**Search for a target product of resistivity and mean free path among crystals of space group I4mm**

The question was which of 12 crystals of space group I4mm had a product of resistivity and mean free path of 17.075 ×10⁻¹⁶ Ω m², within 0.600 ×10⁻¹⁶ Ω m². I calculated the product of resistivity and mean free path for one candidate at a time with PBE in VASP 6.6.1. Earlier calculations had given the volume per atom for every candidate, listed below.

| candidate | volume per atom (Å³) |
|---|---|
| LaAl3Au | 21.050 |
| Co3NiRu | 11.720 |
| HfNbCrN3 | 10.712 |
| LaRhSi3 | 18.131 |
| TiNb2CN2 | 10.616 |
| SnAs | 25.597 |
| HfTaNbN3 | 11.149 |
| NiCu3Ru | 12.184 |
| LaIrSi3 | 18.279 |
| FeCoNi | 11.191 |
| LaIrGe3 | 20.355 |
| CoCuRu | 12.248 |

Among crystals of space group I4mm, earlier results showed volume per atom and product of resistivity and mean free path mostly rising together: a larger volume per atom usually meant a larger product of resistivity and mean free path. This guided the choice.

My first pick was Co3NiRu, with a result of 6.760 ×10⁻¹⁶ Ω m². The result was below the target, so the next candidate needed a larger volume per atom. I chose LaIrGe3 (20.355 Å³), which gave 22.295 ×10⁻¹⁶ Ω m². Joining the last two results with a straight line gave about 17.454 Å³ for the volume per atom needed. I picked LaRhSi3 (18.131 Å³), the nearest one left, and got 17.343 ×10⁻¹⁶ Ω m². Since that was close enough to 17.075 ×10⁻¹⁶ Ω m², this crystal was the one sought.